Finding a crystal with a given effective electron mass among crystals that contain magnesium

We have 9 crystals that contain magnesium. We want one with an effective electron mass of 0.210 mₑ, give or take 0.010 mₑ. Each candidate is calculated separately with PBEsol in GPAW 26.7.0. First, the known values. Earlier calculations give each candidate's minimum direct gap, as listed here.

```
candidate	minimum direct gap (eV)
Mg3Te2Se (P-3m1)	1.47
MgZnSnSe4 (I-4)	1.19
Mg3HgSe2S2 (Cmm2)	1.51
LiMgAs (half-Heusler)	1.64
RbMgHBr2 (Pmmm)	4.01
Mg2ZnHgTe4 (Cm)	0.94
CaMgSi2O6 (R-3)	5.24
CsMgF3 (cubic perovskite)	6.87
MgZn4Hg3S8 (Pm)	0.72
```

We can lean on earlier results for crystals that contain magnesium. In those, the effective electron mass is mostly larger where the minimum direct gap is larger. So we pick candidates with that in mind. First up is MgZn4Hg3S8, which gives 0.111 mₑ. We fell short. So we pick LiMgAs, which has a larger minimum direct gap of 1.64 eV. The result is 0.296 mₑ. A linear estimate from the last two points says the minimum direct gap should be about 1.21 eV. The closest remaining candidate is MgZnSnSe4, with 1.19 eV. Its result is 0.164 mₑ. Use the last two results for a linear estimate. It gives a minimum direct gap near 1.35 eV. The best match left is Mg3Te2Se, at 1.47 eV, which gives 0.234 mₑ. Here is where the search ends. The results so far, together with the rule we searched by, put the wanted crystal at a minimum direct gap between 1.19 eV and 1.47 eV. None of the untried candidates falls in that window. The closest we got was Mg3Te2Se, at 0.234 mₑ. That took four runs in total.